**Search over biaxial strain in its plane for a target maximum zone-centre phonon frequency without LO shift in Sb2Te3 (single layer)**

For Sb2Te3 (single layer), we vary the biaxial strain in its plane until the maximum zone-centre phonon frequency without LO shift matches 163.3 cm⁻¹ within 1.0 cm⁻¹. All runs use PBE in CP2K. The available settings are limited to -3, -1.5, 0, +1.5 and +3 %.

A first run at −3 % gives a value of 180.2 cm⁻¹. The result at the extreme setting exceeds the target, which leaves settings on a single side. Of these, 0 % is the next to run, and it returns 169.3 cm⁻¹. The last two runs define a straight line that meets the target at about +1.7 %. We therefore calculate at +1.5 %, the nearest option, which gives 163.6 cm⁻¹. With 163.6 cm⁻¹ at +1.5 %, the target of 163.3 cm⁻¹ is met.